# Searching among crystals of space group Cmcm for a target minimum direct gap

I searched 11 crystals of space group Cmcm for one with a minimum direct gap of 3.120 eV, allowing 0.060 eV either way. The minimum direct gap of each candidate came from a separate PBEsol calculation in the unnamed plane-wave code.

Here is the formation energy of each candidate, taken from earlier calculations:

```
candidate  formation energy (eV/atom)
RbBF4                         −3.0454
TlPbI3                        −0.7963
K2CrO4                        −2.0438
SrMgO2                        −2.6753
ThKCuS3                       −1.5005
Rb2PbO3                       −1.2434
MgSeO4                        −1.4840
AgBF4                         −2.2696
SrZnO2                        −2.1527
TlAg2I3                       −0.4663
Na2CrO4                       −1.9686
```

For crystals of space group Cmcm, earlier results suggest a trend: the formation energy and the minimum direct gap tend to move in opposite directions, so those with a higher formation energy mostly have a smaller minimum direct gap. This guides which one to pick. For the first run I took TlPbI3, and the result is 1.951 eV. Too low, so the next choice is a crystal whose formation energy is lower. That is Rb2PbO3, at −1.2434 eV/atom, and it comes out at 1.344 eV. The rule of thumb did not hold for Rb2PbO3, whose value moved away from the target. The formation energy is only part of the picture, and the search goes on. Since the value falls short, the next candidate is K2CrO4, whose formation energy of −2.0438 eV/atom is lower. The result is 3.127 eV. This is close enough to the target of 3.120 eV, so the search ends here, after three runs.